In this part we want to find which of 12 crystals that contain gallium has a minimum direct gap of 1.05 eV, within 0.08 eV. The minimum direct gap is calculated for one candidate at a time with WC in FLEUR MaX-R8.1. For the crystal structures we relied on a previous relaxation done with r2SCAN.

The table below lists the mean atomic mass of each candidate, which we already know.

| candidate | structure | mean atomic mass (u) |
|---|---|---|
| Ga2CdO4 | spinel | 45.1 |
| ScGaN2 | R-3m | 35.7 |
| GaAuSnS4 | I-4 | 73.4 |
| LiGaO2 | I4_1/amd | 27.2 |
| ZnGa2S4 | I-4 | 47.6 |
| ScGaN2 | Pmmn | 35.7 |
| NaGaSe2 | R-3m | 62.7 |
| GaIn3P4 | Cm | 67.3 |
| Ga4AsP3 | P-43m | 55.8 |
| ScZnGaO4 | R3m | 34.9 |
| Sc4GaN5 | R-3m | 32.0 |
| YGaN2 | R-3m | 46.7 |

Our choice was guided by earlier results for crystals that contain gallium, where those with a higher mean atomic mass mostly have a smaller minimum direct gap.

For LiGaO2, our first candidate, we get a minimum direct gap of 3.73 eV. This is higher than we want, so we went to GaIn3P4, whose mean atomic mass of 67.3 u is higher. We get 0.51 eV. A linear estimate based on the last two results gives a mean atomic mass of about 60.6 u. Of the remaining crystals, NaGaSe2 is closest at 62.7 u, and its result is 0.86 eV. The linear estimate from the last two results is a mean atomic mass of about 60.2 u. We chose Ga4AsP3, the nearest of those left at 55.8 u, and got 1.16 eV. That is where we had to stop. Our results and the search rule point to a mean atomic mass somewhere between 55.8 u and 62.7 u, and none of the candidates left on the list sits in that range. Ga4AsP3 came closest, with 1.16 eV.